At which biaxial strain in the (0001) plane does the volume per atom of HfNbO4 (R-3m) come to 10.186 Å³, within 0.010 Å³? We answer this with PBEsol runs in VASP 6.6.1. The setup allows runs at -3, -2, -1 and 0 % and at no other settings.

We start at -1 % and get 10.265 Å³. The value so far is too high. Since stretching a crystal usually gives it more volume, the next run moves to -3 %, which gives 10.110 Å³.

Drawing a straight line through the last two points puts the target near -2.0 %. At -2 %, the nearest option, we obtain 10.189 Å³. This meets the target of 10.186 Å³, so no further runs are needed.

All runs so far appear here in order:

\begin{tabular}{lr}
\hline
strain (\%) & volume per atom (Å³) \\
\hline
-1 & 10.265 \\
-3 & 10.110 \\
-2 & 10.189 \\
\hline
\end{tabular}